Among 13 point defects in crystals that contain silicon, one with a maximum gap near the Fermi level of 1.70 eV is wanted. Results within 0.10 eV count as a match. The maximum gap near the Fermi level comes from PBE calculations in the unnamed code, done for one candidate after another.

The next table shows one value per candidate. It is the distance to the site's neighbours, taken from earlier calculations.

```
candidate,crystal structure,defect,mean distance to neighbours (Å)
SiGe,P2_1,"Ga-doped, cell of 32 atoms",2.442
Si3Se2O4,C2,"B-doped, cell of 27 atoms",1.417
ScInSi2O7,C2,"Cd-doped, cell of 44 atoms",2.354
Si3Ge2,C2/m,"As-doped, cell of 40 atoms",2.503
Si5GeN8,I-4,"Bi-doped, cell of 56 atoms",2.186
Si3N4,P31c,"S-doped, cell of 28 atoms",2.216
SiSn,R3m,"Ge-doped, cell of 30 atoms",2.672
Y2Si2O7,C2/m,25% Ga,1.840
HfSiC2,P3m1,"Al-doped, cell of 32 atoms",2.066
SiO2,rutile,"P-doped, +1% biaxial strain in the (001) plane, cell of 24 atoms",2.049
In2SiGeO7,Cm,"Ga-doped, cell of 44 atoms",2.049
TiSiC2,R3m,"P-doped, cell of 48 atoms",2.341
SiGeO4,Cmmm,"Cl-doped, cell of 24 atoms",2.222
```

The choice of candidate follows earlier results. For point defects in crystals that contain silicon, the maximum gap near the Fermi level mostly falls as the distance to the site's neighbours rises.

1. I started with Ga-doped In2SiGeO7. The calculation gives 2.29 eV.
2. This result is too high. So the next candidate should have a larger distance to the site's neighbours. I chose Bi-doped Si5GeN8, with a distance to the site's neighbours of 2.186 Å. It gives 1.85 eV.
3. A linear estimate from the last two results gives a distance to the site's neighbours of about 2.233 Å. The closest remaining candidate is Cl-doped SiGeO4, at 2.222 Å. Its result is 1.77 eV.

The target of 1.70 eV is met within the tolerance. The search over crystals took three runs.